## Tuning the band gap of KYMgN2 (P-4m2) by pressure

Goal: find the pressure that brings the band gap of KYMgN2 (P-4m2) to 1.325 eV within 0.010 eV, using LDA calculations in CP2K 2026.2. Only the following settings can be run: 0, 1, 2, 3 and 4 GPa.

At 0 GPa the result is 1.128 eV.
I began at one end of the available settings. The value was too low, so the only settings left to try were on one side, and I continued with 2 GPa. It gave 1.266 eV.
The straight line through the last two results meets the target at about 2.9 GPa. At 3 GPa, the closest setting, the result is 1.327 eV.
This value is acceptable, and I stopped the search.